Searching over the shear strain between [1-100] and [11-20] for a wanted minimum direct gap of InN (wurtzite)

Which shear strain between [1-100] and [11-20] gives InN (wurtzite) a minimum direct gap of 0.65 eV? A result within 0.01 eV counts as a hit. Runs are made with HSE06 in VASP. Before these calculations, all structures were relaxed with r2SCAN. Only a fixed set of settings is available. These are 0, +1.8, +3.6 and +5.4 %.

The first setting tried is +5.4 %. It yields 0.56 eV. The first run was made at an extreme setting. Its result was too low. That leaves only the settings on one side. The next choice is +3.6 %, which gives 0.61 eV. A linear estimate from the last two runs points to about +2.2 %. We take the nearest setting, +1.8 %. The result is 0.65 eV. The tolerance is met. The search took three runs in total.

The next table collects the runs described so far. They are listed in the order they were made.

| strain (%) | minimum direct gap (eV) |
|---|---|
| 5.4 | 0.56 |
| 3.6 | 0.61 |
| 1.8 | 0.65 |